So here's the problem: for BP (Fmm2), what number of layers gives an electron affinity of 4.890 eV, to within 0.020 eV? We'll work it out with LDA calculations in SIESTA 5.4.2. Runs exist for 1, 2, 3 and 5 layers. Those are the only settings we can pick from.

Starting at 3 layers, the result is 4.833 eV.

That's too low, but one run doesn't tell us which way to go, so we try 1 layer next. It gives 4.473 eV.

We moved away from the target, so the next run is on the other side, at 5 layers, giving 4.893 eV.

That is within the tolerance, so the search ends here, after three runs.